Among 10 crystals of space group P-3m1, we seek one with a maximum zone-centre phonon frequency without LO shift of 513.44 cm⁻¹ within 60.00 cm⁻¹. The maximum zone-centre phonon frequency without LO shift is calculated for one candidate at a time with PBE in Quantum ESPRESSO 7.5. The following table gives the mean nearest-neighbour distance of the candidates, taken from previous calculations.

| candidate | mean nearest-neighbour distance (Å) |
|---|---|
| Ca2PbF6 | 2.3874 |
| Zr2HfN3 | 2.2733 |
| Cs2PdC2 | 2.2571 |
| NaAu3Se2 | 2.6765 |
| Hf2As2S | 2.6409 |
| K2PdC2 | 2.1216 |
| In2O3 | 2.1725 |
| Li2HfN2 | 2.1067 |
| Y2SeO2 | 2.4256 |
| Li2ZrN2 | 2.1214 |

The choice of the next candidate is informed by earlier results for crystals of space group P-3m1, in which the maximum zone-centre phonon frequency without LO shift tends to be lower where the mean nearest-neighbour distance is larger. For the first candidate, K2PdC2, the calculation yields 1836.41 cm⁻¹. The value lies above the target. The next candidate, Hf2As2S, has a larger mean nearest-neighbour distance of 2.6409 Å and gives 262.22 cm⁻¹. The result being too low, the search proceeds to Y2SeO2, whose mean nearest-neighbour distance of 2.4256 Å is smaller. It returns 444.85 cm⁻¹. The linear estimate based on the preceding two results gives a mean nearest-neighbour distance of roughly 2.3447 Å. We therefore calculate Ca2PbF6 (2.3874 Å), the closest remaining candidate, and obtain 374.44 cm⁻¹. The result for Ca2PbF6 moved away from the target, contrary to the rule of thumb, indicating that the mean nearest-neighbour distance is not the only factor. The search continues. With the result too low, Zr2HfN3 is selected for its smaller mean nearest-neighbour distance (2.2733 Å). Its calculated value is 509.34 cm⁻¹. This identifies the crystal sought, and no further candidates need to be examined.